Which of the crystals with the zinc-blende structure that contain germanium has the wanted density

Question: which of 13 crystals with the zinc-blende structure that contain germanium has a density of 7.439 g/cm³, within 0.100 g/cm³? The density is calculated with r2SCAN in VASP, one candidate at a time. For every candidate, the mean atomic mass is already known. It is listed below.

\begin{tabular}{lr}
\hline
candidate & mean atomic mass (u) \\
\hline
TaGe & 126.79 \\
TiGe & 60.25 \\
InGe & 93.72 \\
GaGe & 71.18 \\
GePb & 139.91 \\
GeTe & 100.11 \\
RhGe & 87.77 \\
GeC & 42.32 \\
HfGe & 125.56 \\
GeSn & 95.67 \\
NbGe & 82.77 \\
GeS & 52.34 \\
SiGe & 50.36 \\
\hline
\end{tabular}

Earlier results for crystals with the zinc-blende structure that contain germanium show that a higher mean atomic mass mostly goes with a higher density. This guides the choice. First candidate: GeC, with 5.886 g/cm³. Too low, so the search moves to a higher mean atomic mass. GaGe has 71.18 u and gives 5.083 g/cm³. The result for GaGe moved away from the target, against the rule of thumb. So the mean atomic mass is not all that counts. The search goes on. Since the result is too low, I moved to HfGe, whose mean atomic mass is higher at 125.56 u. The result is 7.502 g/cm³. This is the crystal searched for. The search ends.